Here we search 11 crystals of three elements for one with a formation energy of -0.272 eV/atom, with a tolerance of 0.050 eV/atom. Each step is a vdW-DF-cx calculation in SIESTA for a single candidate.

From earlier calculations, we already know the mean nearest-neighbour distance of each candidate. They are listed here.

```
candidate     structure  mean nearest-neighbour distance (Å)
Li2CuSb         Heusler                               2.7275
PtMoSe4           P-6m2                               2.5675
Na5In3O4           C2/m                               2.3396
HgZnTe2            P3m1                               2.7480
Cd4TeSe3          P-43m                               2.6650
Ta2Se4S              Cm                               2.5053
AlCoNi             P3m1                               2.4649
W2MoO9             Cmmm                               1.9093
LiCuBi     half-Heusler                               2.7349
Fe4Te3Se           P4mm                               2.5145
Hf3NbSe8           C2/m                               2.6039
```

Earlier results tell us something helpful about crystals of three elements: those with a larger mean nearest-neighbour distance mostly have a higher formation energy. We let this guide the search.

To begin, we take W2MoO9, which gives -2.126 eV/atom. To bring the value up toward the target, we try PtMoSe4, with a larger mean nearest-neighbour distance of 2.5675 Å. The result is -0.276 eV/atom. We are now close enough to the target of -0.272 eV/atom, and this crystal is the one we wanted.